Target for this search: a substitution energy of 1.2 eV, within 0.2 eV, among 10 germanium-doped crystals. Candidates are calculated in turn with MACE-MPA-0+D3(BJ) in MACE.

Listed here is change in volume per atom for the candidates, as found in earlier calculations.

<table>
<tr><th>candidate</th><th>crystal structure</th><th>defect</th><th>change in volume (%)</th></tr>
<tr><td>NaMgBO3</td><td>C2/c</td><td>Ge-doped, cell of 36 atoms</td><td>5.17</td></tr>
<tr><td>GaCuSe2</td><td>I-42d</td><td>Ge-doped, cell of 32 atoms</td><td>0.19</td></tr>
<tr><td>PbTiO3</td><td>P4mm</td><td>Ge-doped, cell of 40 atoms</td><td>0.80</td></tr>
<tr><td>Al3SbAs2</td><td>P3m1</td><td>Ge-doped, cell of 24 atoms</td><td>-1.21</td></tr>
<tr><td>AlCuO2</td><td>R-3m</td><td>Ge-doped, +0.8% biaxial strain in the (0001) plane, cell of 28 atoms</td><td>0.96</td></tr>
<tr><td>GaTe</td><td>P-6m2</td><td>Ge-doped, cell of 32 atoms</td><td>0.14</td></tr>
<tr><td>CuSbS2</td><td>Pnma</td><td>Ge-doped, cell of 32 atoms</td><td>0.64</td></tr>
<tr><td>Bi2Sb2Te3S3</td><td>R3m</td><td>Ge-doped, cell of 30 atoms</td><td>-1.24</td></tr>
<tr><td>Sr2NbAlO6</td><td>Fm-3m</td><td>Ge-doped, cell of 40 atoms</td><td>0.47</td></tr>
<tr><td>Bi2Sb2Te5S</td><td>Cm</td><td>Ge-doped, cell of 30 atoms</td><td>-0.62</td></tr>
</table>

Among germanium-doped crystals, a larger change in volume per atom has mostly gone with a higher substitution energy in earlier results, and the choice here follows this. For the first candidate, Ge-doped CuSbS2, the substitution energy comes out at 1.6 eV. Too high. Next is Ge-doped GaTe, whose change in volume per atom of 0.14 % is smaller, with a result of 0.8 eV. From the last two results, a straight line points to a change in volume per atom of about 0.39 %. Closest to that is Ge-doped Sr2NbAlO6, with 0.47 %, which gives 4.2 eV. Since the result is too high, Ge-doped GaCuSe2 is chosen next for its smaller change in volume per atom of 0.19 %, and it gives 1.3 eV. Here the result is within the tolerance around the target 1.2 eV, so this is the crystal sought.